Which of 12 crystals of space group Cm that contain phosphorus has a density of 5.09 g/cm³, within 0.10 g/cm³? To find out, we calculate the density of one candidate after another with PBE+D3(BJ) in CP2K. The following table lists the candidates together with their known mean atomic mass.

| candidate | mean atomic mass (u) |
|---|---|
| InB4P5 | 31 |
| Ga5SbAs3P | 73 |
| In5SbAs3P | 95 |
| Li3PSeS3 | 28 |
| Al4As3P | 45 |
| As2P5Cl3 | 41 |
| Al4B4P7N | 24 |
| Ga3In2As3P2 | 73 |
| Bi2Sb2P3I3 | 114 |
| In4As3P | 89 |
| Ga4As3P | 67 |
| In5AsP3N | 76 |

The choice of candidates is guided by earlier results for crystals of space group Cm that contain phosphorus, in which a higher mean atomic mass mostly came with a higher density.

1. The first candidate is InB4P5, and its density comes out as 3.82 g/cm³.
2. The result lies below the target. We therefore move to a higher mean atomic mass and calculate Ga4As3P (67 u), which yields 4.98 g/cm³.
3. To bring the value up, we go to a higher mean atomic mass. The candidate Ga5SbAs3P, at 73 u, gives 5.10 g/cm³.

This is the crystal that was looked for, so the search ends here.